The question is which of 15 crystals that contain lithium has an elastic constant C33 of 127.1 GPa, within 7.0 GPa. The elastic constant C33 is calculated one candidate at a time with SevenNet-0 in SevenNet.

Earlier calculations give the formation energy for every candidate. The following table lists them.

| candidate | structure | formation energy (eV/atom) |
|---|---|---|
| LiGaSn2O6 | R3 | −1.753 |
| Li2CdSnS4 | I-42m | −0.866 |
| Na2Li2TeSe | R3m | −1.022 |
| Li2Cd2PN | R3m | −0.152 |
| Ba2LiGaO4 | P4/mmm | −2.142 |
| Li2HgSiTe4 | I-42m | −0.461 |
| LiBiO3 | R-3c | −1.218 |
| Li6GaIn5 | P3m1 | −0.274 |
| Li2SnF6 | P-31m | −2.721 |
| NaLiI6O16 | P-4 | −0.643 |
| LiMgAlF6 | P-31c | −3.396 |
| LiScF4 | R-3m | −3.479 |
| LiZn5O3F5 | R3m | −1.965 |
| Li2TaPO6 | R-3 | −2.327 |
| KLiS2 | P6_3/mmc | −0.925 |

Among crystals that contain lithium, a higher formation energy mostly goes with a lower elastic constant C33. The search uses this rule to choose the next candidate.

The calculation for KLiS2 comes first. It yields 54.5 GPa. Too low, so we move to a lower formation energy. The candidate is LiZn5O3F5, at −1.965 eV/atom. The calculation yields 141.9 GPa. From a linear estimate through the last two points, the target lies at a formation energy of about −1.789 eV/atom. LiGaSn2O6, at −1.753 eV/atom, comes closest and returns 207.2 GPa. Against the trend, LiGaSn2O6 gives a result further from the target. The search goes on, with formation energy as a guide but not a rule. To bring the value down, I pick Na2Li2TeSe, with a higher formation energy (−1.022 eV/atom), and get 31.3 GPa. A straight line through the last two results puts the target at a formation energy of about −1.420 eV/atom. Of the crystals left, LiBiO3 comes nearest with −1.218 eV/atom, and it gives 129.6 GPa. The tolerance is met by this crystal. The search took five runs in total.